At what strain along [0001] under uniaxial stress does Si3C (P3m1) attain a mean nearest-neighbour distance of 2.048 Å, to within 0.001 Å? Calculations with PBE in SIESTA are used to answer this. Within this study, a crystal can be evaluated at -2.4, -1.2, 0, +1.2 and +2.4 % only.

The first run, at +2.4 %, gives 2.055 Å. The result up to this point is too high. Given that stretching a crystal usually moves its atoms apart, the setting 0 % is examined next. It gives 2.045 Å. A linear estimate from the two latest runs gives approximately +0.7 %. The nearest available setting is +1.2 %, where the result is 2.050 Å. The search ends without a setting that satisfies the tolerance. Between the neighbouring settings 0 % and +1.2 % the result passes the target of 2.048 Å, but neither is close enough. The best available is +1.2 %, at 2.050 Å. Linear interpolation places the target at about +0.7 %.